To find which of 12 crystals of space group Cm that contain germanium reached a mean nearest-neighbour distance of 2.5939 Å, within 0.0200 Å, candidates were calculated singly with r2SCAN in VASP 6.6.1.

The mean atomic mass was already known for every candidate, as the table below lists.

| candidate | mean atomic mass (u) |
|---|---|
| Ti2SiGe3 | 57.0 |
| Si3Ge7C2 | 51.4 |
| W2MoSi5Ge | 75.2 |
| TaWSi3Ge | 86.9 |
| Ge2SnS3 | 60.0 |
| Ge2SnTe3 | 107.8 |
| Si3Ge2Pb3C4 | 74.9 |
| HfSi5Ge6 | 62.9 |
| Ge2SnSe3 | 83.5 |
| CuAgGeS3 | 56.7 |
| Mg2Ge2Te3S3 | 67.3 |
| GePb2C | 124.8 |

The choice of candidates drew on a pattern seen earlier in crystals of space group Cm that contain germanium: where the mean atomic mass was higher, the mean nearest-neighbour distance was mostly larger as well.

The calculation for Ge2SnS3, the first candidate, gave 2.5169 Å. With the result too low, the next pick was Mg2Ge2Te3S3, whose mean atomic mass was higher at 67.3 u. It gave 2.4866 Å. Mg2Ge2Te3S3 went against the rule of thumb and moved the result away from the target. Other factors besides the mean atomic mass were at work, and the search continued. Since the value was below the target, W2MoSi5Ge was tried next, with a higher mean atomic mass of 75.2 u. The result was 2.5888 Å. This was the crystal in question, since its value lay within the tolerance of the target.